This search goes through 8 crystals of four elements one at a time, calculating the effective electron mass with PBE+D2 in Quantum ESPRESSO 7.5, until one reaches 0.62 mₑ within 0.02 mₑ. All structures were relaxed with PBE before these calculations. For each candidate, the band gap from earlier calculations is as follows:

```
candidate,structure,band gap (eV)
Ca2ZrTiO6,P4/mmm,2.40
ScAlIn2N4,Cm,1.21
AlGaIn2O6,R3,1.93
YAl2In3N6,Cm,0.86
YAl2Ga3N6,Cm,1.98
AlGaCu2O4,P2/m,1.27
Al3SbAsP,P3m1,0.56
AlGaIn2S6,R3,0.74
```

Earlier results for crystals of four elements suggest that the effective electron mass is mostly larger where the band gap is larger, and the search uses this as a guide.

We began with Al3SbAsP, which gives 0.15 mₑ. The value is too low, so the next candidate, YAl2Ga3N6, has a larger band gap (1.98 eV). It yields 0.21 mₑ. The result is below the target, so we moved to Ca2ZrTiO6, whose band gap is larger at 2.40 eV. It gives 0.62 mₑ. The search ends with Ca2ZrTiO6, which gives 0.62 mₑ, after three runs in all.